At which pressure does the volume per atom of EuCO3 (R3m) come to 10.99 Å³, within 0.10 Å³? This question is answered here with PBE calculations in VASP. Only the settings 0, 3, 6 and 12 GPa were available for the runs.

I started with a run at 0 GPa, which gives 13.21 Å³. Physics gives a clear hint here: pressure lowers the volume per atom. With the value too high, the next setting to try was 6 GPa, and it produced 11.90 Å³. According to a straight line through the last two points, the target lies at about 10.2 GPa. The nearest setting that can be used is 12 GPa, which gives 11.00 Å³. This is close enough to the target of 10.99 Å³, so the search ended after three runs.